Biaxial strain in the (001) plane required for a target strain normal to the plane in Bi5SbTe5Se4 (Cm)

Search over biaxial strain in the (001) plane for Bi5SbTe5Se4 (Cm). Goal: strain normal to the plane -2.6 % ± 0.3 %. Each run uses PBE+D3(BJ) in VASP. The available settings are limited to -2.4, -1.2, +1.2 and +2.4 %.

First run, at -2.4 %: 2.7 %.

The value is too high. Since a crystal that is stretched in a plane usually gets thinner across it, the next setting is -1.2 %, which gives 1.3 %.

From a straight line through the two latest results, the target is expected near +2.1 %. At +2.4 %, the nearest setting available, the result is -2.7 %.

This is within tolerance. The search ends.